The question was which pressure gave BaSrZrHfO6 (Pmmm) a minimum direct gap of 6.126 eV, within 0.005 eV. It was answered with calculations using PBE0@PBE in GPAW. All structures used here had been relaxed beforehand with PBEsol. Runs were possible only at the following settings: 0, 2.5, 5, 7.5 and 10 GPa.

The first run, at 0 GPa, gave 6.041 eV. The first run sat at one end of the range of settings and fell short of the target. With settings left on one side only, 2.5 GPa was chosen next. It gave 6.071 eV.

A straight line through the last two runs reached the target at about 7.1 GPa. The nearest setting available was 7.5 GPa, which gave 6.123 eV. This met the tolerance, and no further runs were needed. In total, three runs were made.

The table below lists every run described above, in the order in which it was carried out.

```
pressure (GPa)	minimum direct gap (eV)
0	6.041
2.5	6.071
7.5	6.123
```